The aim here is to find the biaxial strain in the (001) plane at which the minimum optical phonon frequency of Si7Ge (P-43m) reaches 107.9 cm⁻¹ within 0.6 cm⁻¹, using PBEsol calculations in Quantum ESPRESSO 7.5. Runs are available at -2.25, -1.5, -0.75 and 0 % and at no other settings, which means the setting in question can only be one of these.

Starting at 0 %, the calculation gives 110.3 cm⁻¹. With the first run placed at an extreme setting and its result too high, the remaining choices all lay on one side of it. The search therefore continued with -0.75 %, and the result there was 107.8 cm⁻¹.

This lies within the tolerance, so the search ends here after two runs. An interpolation between the runs places the exact value of 107.9 cm⁻¹ at roughly -0.720 %.